**Search for a target band gap among crystals with the rutile structure**

The aim was to find which of 8 crystals with the rutile structure has a band gap of 4.78 eV, within 0.20 eV. Candidates were calculated one after another using HSE12s in the unnamed code.

The following table reports, for each candidate, the mean nearest-neighbour distance obtained in earlier calculations.

| candidate | mean nearest-neighbour distance (Å) |
|---|---|
| VS2 | 2.256 |
| RuO2 | 1.887 |
| SnO2 | 2.045 |
| TiO2 | 1.932 |
| GeS2 | 2.299 |
| RuS2 | 2.286 |
| RuSe2 | 2.414 |
| GeO2 | 1.861 |

Among crystals with the rutile structure, a larger mean nearest-neighbour distance mostly goes with a smaller band gap, according to earlier results. We use this to guide the search.

GeS2 was calculated first and gave a band gap of 0.22 eV. Since the value was below the target, we chose a crystal with a smaller mean nearest-neighbour distance. The choice was GeO2, at 1.861 Å, which gave 4.66 eV. It is therefore the crystal that was looked for. The search required two runs.